Which of 9 crystals of space group R3m has a band gap of 1.3 eV, to within 0.1 eV? I answer it with r2SCAN+D3(BJ) in VASP, one candidate after another. I relaxed the crystal structures beforehand with r2SCAN, a different method from the one behind these values.

Each candidate's mean atomic mass, already known beforehand, is in the table below.

```
candidate   mean atomic mass (u)
Ga5As4P                       68
InBBi2                       136
Al5As4P                       47
GaSiP                         43
Ga2SbAs                       84
In5As4P                       90
HgGeSnO                      102
Cd5Te2SeS2                    96
InBSb2                        92
```

For crystals of space group R3m, earlier results show the band gap mostly falling as the mean atomic mass rises. I use this to pick the next candidate.

My first calculation is for Ga2SbAs and gives 0.0 eV.

The result falls short, so a crystal with a lower mean atomic mass comes next. For GaSiP (43 u) I get 1.3 eV.

That is within the tolerance, so this is the crystal the search was for.